### Finding the pressure that gives ZrSi2O6 (C222) the wanted lattice parameter a

Using PBEsol in the unnamed code, I search for the pressure at which the lattice parameter a of ZrSi2O6 (C222) equals 5.151 Å, within 0.005 Å. I can only run the calculation at the following settings: 0, 2, 4 and 8 GPa.

My first run is at 0 GPa. The result is 5.184 Å. My result is too high at this point. Since pressure usually shortens the lattice parameters, the next setting should be 4 GPa. It gives 5.125 Å. A linear estimate based on the last two runs gives about 2.2 GPa. Since 2 GPa is the nearest setting available, I run it and find 5.153 Å. The result is close enough to the target, so I end the search after three runs.